# Searching crystals that contain tantalum for a target density

Among 12 crystals that contain tantalum, we are looking for a density of 11.18 g/cm³, within 0.30 g/cm³, calculating one candidate after another with MACE-MPA-0 in MACE 0.3.16.

Below is the mean atomic mass for every candidate, known before the search starts.

| candidate | mean atomic mass (u) |
|---|---|
| CsLiTa2O6 (R3m) | 60 |
| TaNbVN3 (Pm) | 61 |
| TaVNi6 (Pmm2) | 73 |
| TaCrS4 (Cmmm) | 60 |
| TaMo5 (Cmmm) | 110 |
| TaMoAs4 (P2/m) | 96 |
| Y2TaNO8 (Cm) | 42 |
| YTaGe2O6 (Fm-3m) | 51 |
| TaW2Mo (P2/m) | 161 |
| Ta2Nb5P7 (C2/m) | 75 |
| Ta3C2N (R32) | 97 |
| HfTa3C2O2 (P3m1) | 97 |

Previous calculations on crystals that contain tantalum show a pattern: where the mean atomic mass is higher, the density is mostly higher as well. This steers our choice.

Our first calculation, for TaNbVN3, gives 9.87 g/cm³.

To bring the value up to the target, we chose a crystal with a higher mean atomic mass, namely TaVNi6 at 73 u. The result is 10.23 g/cm³.

Drawing a straight line through the two latest results, the target should sit at a mean atomic mass of roughly 105 u. Among those left, TaMo5 is nearest at 110 u. Its result is 11.36 g/cm³.

So this is the crystal we were looking for, and the search ends after three runs.